The aim is to find, by calculation with r2SCAN in GPAW, the biaxial strain in its plane for which the ionisation energy of WMoS4 (single layer) equals 5.983 eV within 0.010 eV. Calculations are available at 0, +1, +2 and +4 % and at no other settings.

The first run, at 0 %, gives 6.016 eV.

Too high a value from the first run, made at the end of the available range, leaves only one direction open. The next run therefore uses +1 % and gives 5.942 eV.

For the target of 5.983 eV, the search ends without a match. The adjacent settings 0 % and +1 % fall on either side of it, neither within the tolerance. Closest is 0 %, at 6.016 eV, and a straight line between the two results meets the target near +0.4 %.